### The pressure at which Li2TaNbO6 (R3) reaches a chosen band gap

We look for the pressure that brings the band gap of Li2TaNbO6 (R3) to 4.087 eV, allowing a deviation of 0.006 eV. The runs are PBE calculations carried out in CP2K. All structures had been relaxed with PBEsol before the properties were calculated with a different method. Here the available settings are 0, 3, 6, 9 and 12 GPa, and results exist for no others.

The search opens with a run at 6 GPa, which gives 4.118 eV. This is too high, and with a single run it is not clear which way to go, so a second run is made at 12 GPa. It gives 4.051 eV. Drawing a straight line through the last two results, we expect the target near 8.8 GPa. We therefore run at 9 GPa, the closest available setting, and obtain 4.084 eV. That is close enough to the target, and the search is complete after three runs.